For GaB5P3N3 (P3m1) I look for the pressure that brings the density to 3.719 g/cm³ within 0.007 g/cm³. The runs are rev-vdW-DF2 calculations done in VASP. I can only run calculations at the following settings: 0, 1.5, 3 and 4.5 GPa.

Beginning with 0 GPa, I get 3.626 g/cm³. With the value too low at this point, I use the fact that pressure raises the density. Accordingly I run 1.5 GPa next, which gives 3.677 g/cm³. From the last two runs, a straight line points to about 2.7 GPa. At 3 GPa, the nearest available setting, the result is 3.723 g/cm³. This meets the target of 3.719 g/cm³ within the tolerance, so no further run is needed.